Calculations with HSE06 in VASP 6.6.1 are used to search 9 films that contain zinc for an ionisation energy of 7.6 eV, within 0.1 eV. One candidate is calculated at a time. The crystal structures used here had previously been relaxed with PBEsol.

Values of the band gap from earlier calculations are available for all candidates and are tabulated below.

| candidate | crystal structure | film | band gap (eV) |
|---|---|---|---|
| Ca6Zn4S5F10(11-20) | – | 10 Å, Zn at the surface | 3.817 |
| TiZnO3(0001) | R-3 | 9.2 Å | 4.897 |
| Zn2CdTe2Se(11-20) | P3m1 | 4.3 Å | 3.141 |
| HgZnTe2(11-20) | R3m | 8.9 Å | 1.835 |
| Zn2Hg2TeS3(11-20) | – | 8 Å, Te at the surface | 2.390 |
| ZnCdHgTe3(010) | Imm2 | 9.0 Å | 1.910 |
| Mg2ZnCdO4(11-20) | P3m1 | 8.3 Å | 3.063 |
| ZnBe3Cd2Te3Se3(10-10) | P31m | 6.1 Å | 2.923 |
| Zn2TeS(11-20) | P3m1 | 4.0 Å | 3.912 |

Earlier results for films that contain zinc show that those with a larger band gap mostly have a higher ionisation energy. This guides the choice of the next candidate.

Starting with Mg2ZnCdO4(11-20), the calculation yields an ionisation energy of 6.6 eV. The result lies below the target, so TiZnO3(0001) is taken next because of its larger band gap of 4.897 eV. It gives 7.6 eV. This is the crystal in question, and no further candidates are examined.